### Finding the share of Te replaced by S that gives MgTe (wurtzite) a chosen lattice parameter c

The aim here is a lattice parameter c of 6.9368 Å for MgTe (wurtzite), to within 0.0500 Å, by adjusting the share of Te replaced by S. Each trial is a calculation with HSE06 in VASP 6.6.1. The calculations can only be carried out at a fixed set of settings, namely 0, 25, 50, 75 and 100 %.

At 25 %, the starting point, the result is 7.1869 Å. The value is above the target, but from one run we cannot yet tell which way the setting should change. A second run at 0 % gives 7.4401 Å. Following a straight line through the latest two runs leads to roughly 50 %. At 50 %, the closest setting, the value is 6.9293 Å. The target of 6.9368 Å has now been reached closely enough, and the search finishes after three runs.